This entry documents a search for the biaxial strain in the (001) plane at which CeO2 (fluorite) attains a volume per atom of 13.656 Å³ (tolerance 0.020 Å³), using r2SCAN in VASP 6.6.1. The search is restricted to the computed settings, namely 0, +0.75, +1.5 and +2.25 %.

The first run, at 0 %, gives 13.378 Å³.

As stretching a crystal usually gives it more volume, and the value obtained so far was too low, the search continued with +0.75 %. The result was 13.522 Å³.

A straight line through the last two runs reaches the target at about +1.45 %. The nearest available setting is +1.5 %, which gives 13.667 Å³.

The target is reached at +1.5 %, where the result is 13.667 Å³, after three runs.

All of the runs described in this section appear in the table below, ordered as they were performed.

```
strain (%)  volume per atom (Å³)
0                         13.378
0.75                      13.522
1.5                       13.667
```